AlGaB2N4 (Cm): finding the biaxial strain in the (001) plane that gives the wanted in-plane stress

At what biaxial strain in the (001) plane does AlGaB2N4 (Cm) get an in-plane stress of 11.916 GPa, within 1.000 GPa? Calculations with PBEsol in VASP answer that. The available runs are at -2.4, -1.2, +1.2 and +2.4 %, and computing at any other setting was not possible.

Starting at +1.2 %, the result is 5.995 GPa.

The value so far is too low. Since more stretching needs more tensile stress, the next setting to try is +2.4 %, which gave 11.438 GPa. That is within tolerance of the target, so the search stops here.